This section looks for a maximum atomic spin moment of 3.98 μB, to within 0.05 μB, among 9 crystals of space group I4/mmm. The maximum atomic spin moment of each candidate is computed separately with PBEsol in CP2K.

The mean nearest-neighbour distance of each candidate, known from earlier calculations, is listed below.

| candidate | mean nearest-neighbour distance (Å) |
|---|---|
| Rb2MnF4 | 2.31 |
| Mn3Al | 2.54 |
| BaMnSb2 | 3.05 |
| Ba4TiTa2FeO12 | 2.14 |
| SrCr2As2 | 2.64 |
| Sr2CrO4 | 2.09 |
| BaCrSb2 | 3.04 |
| SrMnBi2 | 3.11 |
| ScMn5Sn2C2 | 2.20 |

Earlier results for crystals of space group I4/mmm show that those with a larger mean nearest-neighbour distance mostly have a larger maximum atomic spin moment. This trend guides the choice of candidates.

1. The search begins with Sr2CrO4. Its maximum atomic spin moment is 2.02 μB.
2. Below the target, the search moves to a larger mean nearest-neighbour distance and takes BaCrSb2 (3.04 Å). This gives 3.96 μB.

This result lies within the tolerance, so this crystal is the one looked for.